Locating a desired Young's modulus among crystals of two elements

This search covered 12 crystals of two elements and sought a Young's modulus of 84.4 GPa, within 3.0 GPa. Each candidate was calculated individually with revPBE+D3(BJ) using GPAW 26.7.0. Earlier calculations had provided the volume per atom for every candidate, as summarised in the following table.

```
candidate           volume per atom (Å³)
AlP (wurtzite)                    19.986
ZnSe (zinc blende)                22.287
ZnO (zinc blende)                 12.100
AlH3 (Fd-3m)                      11.157
ZnS (zinc blende)                 19.189
ZnTe (zinc blende)                27.584
GaH3 (Fd-3m)                      12.557
InP (wurtzite)                    25.189
InAs (rock salt)                  22.262
BP (wurtzite)                     11.295
GaP (wurtzite)                    20.372
LaHg (CsCl type)                  28.620
```

Earlier results for crystals of two elements showed that those with a larger volume per atom mostly had a lower Young's modulus. This trend guided the choice of candidates.

The first candidate was GaP, with a calculated Young's modulus of 124.9 GPa. As the result was too high, ZnSe followed, with a larger volume per atom of 22.287 Å³. It gave 70.5 GPa. Drawing a straight line through the last two results gave an estimated volume per atom of about 21.798 Å³. The closest remaining candidate was InAs, with 22.262 Å³, which gave 84.1 GPa. This crystal was accordingly the one sought, and no further candidates were examined after three runs.